Screening crystals of space group C2/m that contain nickel by density

Among 11 crystals of space group C2/m that contain nickel, I looked for one with a density of 4.138 g/cm³, within 0.200 g/cm³, calculating one at a time with PBE in CP2K.

The table gives the mean atomic mass, known beforehand, for each candidate.

```
candidate	mean atomic mass (u)
Al4Ni3	41
In2Ni3Sb2	93
Ni3Ag2Sn2	90
Ni3Sn4	93
Al3Ni	35
Ni5S8	42
CoNi4Si10	38
CoNi2Pt	93
Ni3RuSi8	42
NaNiO2	28
CoNiRu2Si8	45
```

The guide here was a trend from earlier results for crystals of space group C2/m that contain nickel, in which a higher mean atomic mass mostly comes with a higher density.

First up was CoNiRu2Si8, with a result of 5.362 g/cm³. The value was above the target. Going to a lower mean atomic mass meant Al3Ni, at 35 u, which gave 4.068 g/cm³. This one fits, and the search ended after two runs.